The question is which of 8 crystals of two elements reaches an estimated Vickers hardness of 7.16 GPa, within 0.50 GPa. We answer it by calculating one candidate after the other with PET-OMat-S in UPET.

We start from values of mean nearest-neighbour distance that were already calculated for every candidate:

```
candidate	structure	mean nearest-neighbour distance (Å)
GeC7	P-43m	1.6546
Sn3N4	P31c	2.0487
Ge5C3	P-43m	2.0996
Si5Ge3	Amm2	2.3945
Si7Sn	P-4m2	2.4070
Si2Sn	I4_1/amd	2.4798
GeSn	wurtzite	2.6899
AlN	wurtzite	1.9019
```

A useful guide comes from earlier results for crystals of two elements. Those with a larger mean nearest-neighbour distance mostly have a lower estimated Vickers hardness, so we pick candidates with this in mind.

The first candidate is Ge5C3, and its estimated Vickers hardness comes out as 13.44 GPa.

Too high, then, and so the next candidate should have a larger mean nearest-neighbour distance. We take Si5Ge3 (2.3945 Å) and find 8.21 GPa.

A straight line through the last two results puts the target at a mean nearest-neighbour distance of about 2.4537 Å. Among the crystals left, Si2Sn comes nearest, with 2.4798 Å, and it gives 5.94 GPa.

The last two results, joined by a straight line, reach the target at a mean nearest-neighbour distance of roughly 2.4340 Å. Si7Sn, with 2.4070 Å, is the nearest candidate left, and its result is 7.46 GPa.

This crystal meets the requirement, which completes the search.